We search 11 indium-doped crystals for a maximum gap near the Fermi level of 3.32 eV within 0.10 eV, running PBEsol in VASP for one candidate after another. Known values of change in volume per atom from earlier calculations are collected here for all candidates.

```
candidate   crystal structure                      defect  change in volume (%)
Mg2SiGeN4                  Pc  In-doped, cell of 32 atoms                  2.76
GeO2                   P3_121  In-doped, cell of 27 atoms                  3.32
BaSi2                    Pnma  In-doped, cell of 24 atoms                  0.92
Ga3As2P                P6_3mc  In-doped, cell of 36 atoms                  1.27
SrCdPI                   Pmm2  In-doped, cell of 32 atoms                  0.52
TiMnO3                    R-3  In-doped, cell of 40 atoms                  1.00
Si5SnC6                  P3m1  In-doped, cell of 48 atoms                 -0.19
Mg3ZnGe2O8               R-3m  In-doped, cell of 28 atoms                  3.68
SiGe3O8                    C2  In-doped, cell of 24 atoms                  4.95
ZrHfO4                   Cmmm  In-doped, cell of 24 atoms                  1.07
Ba2ZrHfO6              P4/mmm  In-doped, cell of 40 atoms                  0.93
```

In earlier results for indium-doped crystals, the maximum gap near the Fermi level is mostly larger where the change in volume per atom is larger. The search relies on this within these crystals. We start with In-doped TiMnO3. Its maximum gap near the Fermi level comes out as 0.79 eV. Below the target, so the search turns to a larger change in volume per atom. In-doped Mg3ZnGe2O8, at 3.68 %, yields 2.01 eV. The value falls short. In-doped SiGe3O8, with a larger change in volume per atom of 4.95 %, is tried next and gives 3.37 eV. This is the crystal the search was looking for.